The task is to find the biaxial strain in the (10-10) plane at which SiC (P6_3mc) has a volume per atom of 10.365 Å³, to within 0.020 Å³. Calculations with EDIP, performed in LAMMPS, provide the answer. Runs are available at -0.8, 0, +0.8 and +1.6 % and at no other settings.

We begin at +0.8 % and obtain 10.497 Å³.

It is known that stretching a crystal usually gives it more volume. With the present value too high, the search therefore continues with −0.8 %, and the result is 10.257 Å³.

According to a straight line through the last two points, the target lies at roughly −0.08 %. At 0 %, the nearest available setting, the value is 10.377 Å³.

This agrees with the target of 10.365 Å³ within the tolerance, which concludes the search after three runs.